Which of 12 films with (010) faces has an ionisation energy of 5.518 eV, within 0.100 eV? To answer this, we calculated the ionisation energy of the candidates one at a time, with HSE06@PBE in GPAW 26.7.0. The structures used here were relaxed beforehand with PBE. The band gap of each candidate is known from earlier calculations and is listed in the table below.

```json
[
  {"candidate": "ZnGeN2(010)", "crystal structure": "Pna2_1", "film": "16.2 Å", "band gap (eV)": 2.84},
  {"candidate": "GaInN2(010)", "crystal structure": "Pmc2_1", "film": "11.8 Å", "band gap (eV)": 1.28},
  {"candidate": "GaInAsP(010)", "crystal structure": "Cm", "film": "8.2 Å", "band gap (eV)": 1.89},
  {"candidate": "SnSiO4(010)", "crystal structure": "Cmmm", "film": "13.0 Å", "band gap (eV)": 3.07},
  {"candidate": "Ge2SnTe2S(010)", "crystal structure": "Cm", "film": "6.3 Å", "band gap (eV)": 0.94},
  {"candidate": "ZrO2(010)", "crystal structure": "P2_1/c", "film": "7.9 Å", "band gap (eV)": 3.58},
  {"candidate": "GaAlSb2(010)", "crystal structure": "Cm", "film": "4.4 Å", "band gap (eV)": 1.70},
  {"candidate": "ZrHfO4(010)", "crystal structure": "Pmmn", "film": "3.6 Å", "band gap (eV)": 5.54},
  {"candidate": "AlGa2SbAs2(010)", "crystal structure": "Cm", "film": "8.4 Å", "band gap (eV)": 1.56},
  {"candidate": "AlH3(010)", "crystal structure": "Pnnm", "film": "3.7 Å", "band gap (eV)": 4.42},
  {"candidate": "Ga3InN4(010)", "crystal structure": "Cm", "film": "8.3 Å", "band gap (eV)": 2.10},
  {"candidate": "ZrGeO4(010)", "crystal structure": "Cmmm", "film": "6.8 Å", "band gap (eV)": 3.57}
]
```

For films with (010) faces, previous results indicate that the ionisation energy tends to be higher where the band gap is larger, and the choice of the next candidate followed this trend.

1. The first candidate was Ge2SnTe2S(010), whose ionisation energy came out as 4.970 eV.
2. This is too low, so we turned next to a crystal with a larger band gap, namely AlGa2SbAs2(010), whose band gap is 1.56 eV. It gave 5.256 eV.
3. A linear estimate from the latest two points places the target at a band gap of about 2.13 eV, and Ga3InN4(010), whose band gap of 2.10 eV is closest among those left, gave 6.392 eV.
4. Drawing a straight line through the two most recent results points to a band gap of roughly 1.68 eV. Among the candidates left, GaAlSb2(010) lies closest, at 1.70 eV, and its calculation returned 5.297 eV.
5. The last two results, joined by a straight line, suggest a band gap of about 1.78 eV. The nearest remaining candidate is GaInAsP(010) (1.89 eV), for which we found 5.556 eV.

That matches the target of 5.518 eV, and the search was complete.